Looking through crystals of space group P-4m2 for the right density of states near the Fermi level

We have 14 crystals of space group P-4m2 and want one whose density of states near the Fermi level is 0.502 states/eV per atom, give or take 0.030 states/eV per atom. The density of states near the Fermi level is calculated with LDA in SIESTA, one candidate at a time. For each candidate, the volume per atom is known from calculations done before. The values are:

\begin{tabular}{lr}
\hline
candidate & volume per atom (Å³) \\
\hline
MoSiC2 & 11.6 \\
ScZrNi3Ru3 & 13.3 \\
Pb2NCl & 24.8 \\
FeCoTe2 & 20.1 \\
ZrTiSe4 & 21.9 \\
BSbP2 & 17.7 \\
Ge3Pb & 26.8 \\
TaCo3Ru3Mo & 12.5 \\
GeSn2C & 21.6 \\
Si7C & 17.1 \\
Ni3Ag3Sn2 & 14.8 \\
Si2GeC & 14.8 \\
GeSnPb2 & 34.3 \\
HfNbO4 & 10.3 \\
\hline
\end{tabular}

In earlier results for crystals of space group P-4m2, those with a larger volume per atom have tended to show a lower density of states near the Fermi level, and we use that to choose the next candidate.

We began with MoSiC2, whose density of states near the Fermi level comes out at 0.665 states/eV per atom. To bring the value down to the target, we chose a crystal with a larger volume per atom, namely Ni3Ag3Sn2 at 14.8 Å³. The result is 0.496 states/eV per atom. That matches the target of 0.502 states/eV per atom, so this crystal is our answer and the search is done.